**Search over share of Pt replaced by Pd for a chosen formation energy of YbPt5 (P6/mmm)**

I search for the share of Pt replaced by Pd that gives YbPt5 (P6/mmm) a formation energy of -0.604 eV/atom (tolerance 0.008 eV/atom), calculating with SevenNet-0 in SevenNet. Runs are possible at 0, 20, 60, 80 and 100 % only, so I have to work with those points.

I start at 80 %, which gives -0.478 eV/atom.
That is too high, and one run does not tell me which way to move, so I try 20 % next. It gives -0.570 eV/atom.
Right direction, too small a step. Next run at 0 %: -0.605 eV/atom.
That is inside the tolerance, and I need no further runs.
Interpolated between the runs, the value would be exactly -0.604 eV/atom at roughly 0.6 %.